# The biaxial strain in the (100) plane at which Ta2VC3 (Immm) reaches a given density

To find the biaxial strain in the (100) plane at which Ta2VC3 (Immm) has a density of 12.4 g/cm³ (within 0.1 g/cm³), calculations were run with PBEsol using GPAW 26.7.0. The data set contains runs for -2.4, -1.2, 0, +1.2 and +2.4 %, and for no other settings.

At -1.2 %, the first calculation gives 12.2 g/cm³.

We know that stretching a crystal usually lowers its density. With the value so far too low, the next run is placed at -2.4 %. It gives 12.4 g/cm³.

That lies close enough to the target of 12.4 g/cm³, so no further runs are needed.